At which strain along [001] under uniaxial stress does the volume per atom of Sr2TiBr2N2 (I4/mmm) reach 19.38 Å³, within 0.03 Å³? Calculations with PET-OMAD-S in UPET answer this. Calculations are available only at the following settings: -1.6, -0.8, 0, +0.8 and +1.6 %.

Starting at +0.8 %, the run gives 19.79 Å³.

So far the result is too high. It is known that stretching a crystal usually gives it more volume. The search therefore continues with -0.8 % and obtains 19.51 Å³.

The linear estimate from the last two runs is about -1.54 %. We take -1.6 %, the nearest setting available, and obtain 19.37 Å³.

Here the result meets the tolerance, and the search ends.

The table below lists every run described above, in the order in which it was made.

| strain (%) | volume per atom (Å³) |
|---|---|
| 0.8 | 19.79 |
| -0.8 | 19.51 |
| -1.6 | 19.37 |